# Target maximum zone-centre phonon frequency without LO shift for MgZnO2 (R-3m): search over the strain along [11-20] under uniaxial stress

This page records a search for the strain along [11-20] under uniaxial stress that gives MgZnO2 (R-3m) a maximum zone-centre phonon frequency without LO shift of 616.02 cm⁻¹, within 0.40 cm⁻¹. All runs were made with PBEsol in VASP 6.6.1. The runs are restricted to -1, -0.5, 0, +0.5 and +1 %.

First, −1 % is tried. This gives 618.37 cm⁻¹.

Too high a value was returned by the first run, made at an extreme setting. This left settings on a single side, of which 0 % was taken next. It gave 613.95 cm⁻¹.

Linear estimation from the last two runs points to about −0.47 %, so −0.5 % is used as the nearest setting. This yields 616.06 cm⁻¹.

With this, the target of 616.02 cm⁻¹ is met within the tolerance, and the search is ended.